Which of 11 crystals of four elements has a transverse speed of sound of 3.1 km/s, within 0.1 km/s? To answer this, MACE-MPA-0 calculations in MACE 0.3.16 were run for one candidate at a time. Earlier calculations had already given the mean nearest-neighbour distance for every candidate. These values are shown in the table.

```
candidate	mean nearest-neighbour distance (Å)
ZnCdHgSe3 (P3m1)	2.5943
Zr2HfCN2 (I4/mmm)	2.2707
Mg2SiSnP4 (C2)	2.3809
Rh3IrSb4Se4 (R3)	2.5841
ScInCdSe4 (P222)	2.6229
Sr2TiIrS6 (I4/m)	2.5334
Mg4SiGeO8 (C2/m)	1.8858
Ga5As2P2N (R3m)	2.2836
BaIn2SbP (P6_3mc)	2.9122
Sc4AlIn3N8 (Pm)	2.2268
Zr2Ta3C2N3 (I4mm)	2.2103
```

Earlier results for crystals of four elements showed that those with a larger mean nearest-neighbour distance mostly had a lower transverse speed of sound. This trend guided the choice of candidates. The search began with ZnCdHgSe3, which gave 1.6 km/s. Since the value fell short of the target, Zr2Ta3C2N3 was chosen for its smaller mean nearest-neighbour distance of 2.2103 Å. Its result was 3.1 km/s. It matched 3.1 km/s within the tolerance, which identified it as the crystal looked for. The search took two runs.